**Determination of the biaxial strain in the (001) plane at which Hf3W3C5 (Cm) attains a specified volume per atom**

The volume per atom of Hf3W3C5 (Cm) is to be brought to 12.085 Å³, within 0.020 Å³, by adjusting the biaxial strain in the (001) plane. Each run is a PBEsol calculation in the unnamed code. Runs can be performed only at 0, +0.5, +1 and +1.5 %.

At +0.5 %, the starting point, the result is 12.056 Å³. The last value was too low, and stretching a crystal usually gives it more volume. Accordingly, +1 % is tried next and yields 12.132 Å³. Between the adjacent settings +0.5 % and +1 % the result passes through the target of 12.085 Å³, but neither value is within the tolerance. The best available is +0.5 %, at 12.056 Å³. By linear interpolation the target would be reached at about +0.69 %.